Our goal is an elastic constant C33 of 455 GPa, within 20 GPa, among 13 crystals of space group I-4m2. We run MACE-MPA-0 in MACE on one candidate at a time. We start from the formation energy of each candidate, which earlier calculations provide. The table shows the values.

| candidate | formation energy (eV/atom) |
|---|---|
| Ge3SnPb2 | 0.18 |
| Zn3Te2S | −0.55 |
| Cd5TeSe4 | −0.60 |
| ScTaSi2O8 | −3.10 |
| TaAl2Ni | −0.24 |
| Ga2InB2P5 | −0.12 |
| Al5SbAs2P2 | −0.45 |
| ZrNiPtSi2 | −0.87 |
| In3Sb2P | −0.13 |
| NaLu2CuO4 | −2.71 |
| LaTaSiGeO8 | −2.73 |
| CaCoNiP2 | −0.83 |
| NbAl2Co | −0.24 |

The choice is guided by what earlier results show for crystals of space group I-4m2: where the formation energy is higher, the elastic constant C33 is mostly lower.

The first candidate is Zn3Te2S, and its elastic constant C33 comes out as 65 GPa. To bring the result up, we choose ScTaSi2O8, whose formation energy of −3.10 eV/atom is lower. Its result is 457 GPa. This crystal meets the target of 455 GPa within the tolerance, so we stop after two runs.